Which of the 13 crystals of three elements has a bulk modulus of 192.7 GPa, within 7.0 GPa, is found by calculating candidates in turn with LDA in VASP.

Previous calculations provide the mean nearest-neighbour distance of all candidates. They are collected in the following table.

| candidate | structure | mean nearest-neighbour distance (Å) |
|---|---|---|
| AgBiF4 | R-3m | 2.322 |
| BaSrO2 | P-6m2 | 2.584 |
| ZrPtGe | half-Heusler | 2.642 |
| AlInO3 | C2/m | 1.911 |
| ZrGeO4 | Cmmm | 1.927 |
| NaMoSe3 | cubic perovskite | 2.657 |
| CoNiSi | half-Heusler | 2.268 |
| Mg3ZnSe4 | P3m1 | 2.494 |
| WMoN2 | Pmm2 | 2.152 |
| GaBSb2 | P3m1 | 2.364 |
| VAlO4 | Cmcm | 1.729 |
| HfSeS | P3m1 | 2.552 |
| Bi2SeO2 | I4/mmm | 2.487 |

Among crystals of three elements, a larger mean nearest-neighbour distance has mostly gone with a lower bulk modulus in earlier results. The search uses this as a guide.

The search begins with ZrGeO4, which gives 237.8 GPa. The value is above the target. The next candidate, WMoN2, has a larger mean nearest-neighbour distance of 2.152 Å and yields 405.7 GPa. The rule of thumb fails for WMoN2, whose result moved away from the target. So the mean nearest-neighbour distance is not sufficient as a guide, and the search proceeds. To lower the result, NaMoSe3 is taken next, with a larger mean nearest-neighbour distance of 2.657 Å. It gives 79.5 GPa. From the last two results, a straight line places the target near a mean nearest-neighbour distance of 2.482 Å. Nearest among those left: Bi2SeO2 (2.487 Å). Result: 93.9 GPa. Too low. Next is a crystal with a smaller mean nearest-neighbour distance, namely CoNiSi (2.268 Å), which gives 194.7 GPa. The result is within the tolerance, so this is the crystal that was looked for.